## Picking a crystal by its volume per atom from crystals with the zinc-blende structure that contain nitrogen

In this exercise I search 8 crystals with the zinc-blende structure that contain nitrogen for a volume per atom of 11.36 Å³, within 0.20 Å³, calculating one candidate at a time with PBEsol in the unnamed plane-wave code.

The mean atomic mass is known for all candidates. The table below shows it.

```
candidate  mean atomic mass (u)
InN                          64
FeN                          35
BN                           12
MoN                          55
TaN                          97
AlN                          20
WN                           99
ScN                          29
```

I choose the candidates using a trend from earlier results: among crystals with the zinc-blende structure that contain nitrogen, the volume per atom is mostly larger where the mean atomic mass is higher. For BN, the first candidate, I get a volume per atom of 5.86 Å³. Too low. The next candidate should have a higher mean atomic mass, so I pick InN (64 u), which gives 15.50 Å³. The last two results, joined by a straight line, point to a mean atomic mass of about 42 u. I pick FeN, the nearest remaining candidate with 35 u, which gives 9.10 Å³. A straight line through the last two results puts the target at a mean atomic mass of about 45 u. Of the candidates left, MoN comes nearest (55 u), and it gives 12.19 Å³. At this point I have to report that the search found nothing. From the rule I followed and the results collected, the mean atomic mass of the wanted crystal should lie between 35 u and 55 u. No candidate still on my list has a mean atomic mass in that range. For comparison, the closest result was MoN's, 12.19 Å³.